# Screening crystals of space group Cm that contain carbon for a given formation energy

To find a formation energy of 0.7936 eV/atom, within 0.0500 eV/atom, among 11 crystals of space group Cm that contain carbon, I ran PBEsol calculations in SIESTA for one candidate after another.

The table below gives the volume per atom of the candidates, taken from earlier calculations.

```
candidate  volume per atom (Å³)
GePb4C3                   20.29
Si3Sn2C3                  15.40
HfNb5C5                   12.22
TaSi3Ge3C                 18.67
Ta2Nb3CN4                 10.80
Mo3Si3C5                  10.23
Si4GeC3                   12.40
Ta3Si3C5                  10.51
Ti7TaSiC3                 14.41
TiNb5C5                   11.84
Si5Sn2C3                  15.90
```

For crystals of space group Cm that contain carbon, previous results indicate that the volume per atom and the formation energy tend to rise together: where the volume per atom is larger, the formation energy is mostly higher as well. This informs the order of candidates. For the first candidate, Si5Sn2C3, the formation energy comes out as 0.2920 eV/atom. The value is too low. Moving to a larger volume per atom, the next candidate was TaSi3Ge3C, with 18.67 Å³, and it gave 0.3746 eV/atom. Too low, so GePb4C3 was next, as its volume per atom of 20.29 Å³ is larger. The result was 0.8249 eV/atom. The result agrees with 0.7936 eV/atom, which identifies this crystal as the one sought.